To find the biaxial strain in the (10-10) plane at which BaO (NiAs type) has a volume per atom of 20.42 Å³ (within 0.03 Å³), I ran a series of HSE06 calculations with VASP. Only -3, -2, -1 and 0 % are available as settings for the runs.

Starting at -1 %, the calculation yields 20.17 Å³.

At this point the result is too low. We know that stretching a crystal usually gives it more volume, so the search moves to 0 %, and that run gives 20.40 Å³.

This is close enough to the target of 20.42 Å³, and the search ends after two runs.